The search is for one of 12 crystals that contain yttrium with a longitudinal speed of sound of 6.030 km/s, give or take 0.200 km/s. Each candidate is calculated in turn with MACE-MPA-0+D3(BJ) in MACE.

The mean atomic mass of every candidate is already known:

| candidate | mean atomic mass (u) |
|---|---|
| YSc2In2N5 (R-3m) | 47.85 |
| Y2Sc9GaN12 (C2/m) | 34.18 |
| YScAl2O6 (P-3m1) | 28.38 |
| Lu2YGaO6 (P-6m2) | 60.46 |
| YBiSbBrO4 (I4/mmm) | 70.44 |
| Y4As2Se3 (P-6m2) | 82.49 |
| YSc2InN4 (R3m) | 43.71 |
| Y2Sc3AlN6 (Cm) | 35.31 |
| Y3Sc4N7 (R-3m) | 38.90 |
| YAlGa2O6 (R3) | 35.13 |
| YGaIn2O6 (R3) | 48.43 |
| YTaO4 (C2/m) | 55.64 |

The choice is guided by a pattern seen earlier in crystals that contain yttrium. Those whose mean atomic mass is higher mostly have a lower longitudinal speed of sound.

1. Y2Sc9GaN12 goes first, and its longitudinal speed of sound comes out at 8.872 km/s.
2. That is too high, so the next pick has a higher mean atomic mass: Lu2YGaO6, at 60.46 u. It gives 5.609 km/s.
3. On a straight line through the last two results, the target falls at a mean atomic mass of about 57.07 u. So we try YTaO4, the closest one left at 55.64 u, and get 5.775 km/s.
4. A straight line through the last two results puts the target at a mean atomic mass of about 48.24 u. Of the crystals left, YGaIn2O6 comes closest, at 48.43 u, and it gives 6.042 km/s.

This is the crystal we were looking for.